This search looks through 9 films with (11-20) faces that contain selenium for an ionisation energy of 6.36 eV, within 0.05 eV. I ran PBEsol calculations in Quantum ESPRESSO for one candidate after another.

For each candidate, the band gap from earlier calculations is as follows.

| candidate | crystal structure | film | band gap (eV) |
|---|---|---|---|
| Cd4Te2SeS(11-20) | R3m | 8.8 Å | 1.35 |
| Li2Ga2SeS3(11-20) | – | 8 Å, Se at the surface | 1.94 |
| Pb3TeSeS(11-20) | P3m1 | 10.9 Å | 0.59 |
| MnCdSeS(11-20) | R3m | 3.8 Å | 0.42 |
| Mg3Hg2SeS4(11-20) | R3m | 6.2 Å | 1.69 |
| GePb4Te4Se(11-20) | R3m | 8.8 Å | 0.75 |
| Pb5Te2Se2S(11-20) | R3m | 8.8 Å | 0.98 |
| Zn4TeSe2S(11-20) | P3m1 | 6.0 Å | 2.21 |
| Mg3ZnSe4(11-20) | R-3m | 3.8 Å | 2.83 |

Earlier results for films with (11-20) faces that contain selenium link the two properties: a larger band gap mostly means a higher ionisation energy. I pick the candidate accordingly.

Starting candidate: Pb3TeSeS(11-20), result 4.60 eV. To bring the value up, I picked Mg3ZnSe4(11-20), with a larger band gap (2.83 eV), and got 6.38 eV. This is the crystal the search was meant to find, and no further candidates need checking.